Calculations with PBE in the unnamed code were used to find the pressure that brought the change in volume per atom of Zn3CdSe2S2 (P3m1) to −3.208 %, within 0.400 %. The runs were limited to 2, 4, 6 and 8 GPa. No other settings were possible.

The first run, at 8 GPa, gave −10.434 %.
The first run had used a setting at one end of the range, and its result was too low. Only settings on one side were left, so 6 GPa came next. It gave −8.333 %.
A linear estimate placed the target at about 1.1 GPa. The run was made at 2 GPa instead, as the nearest possible setting, and gave −3.219 %.
That met the target within the tolerance. The search was closed after three runs.

All runs described above are listed below in the order they were made.

```
pressure (GPa)	change in volume (%)
8	-10.434
6	-8.333
2	-3.219
```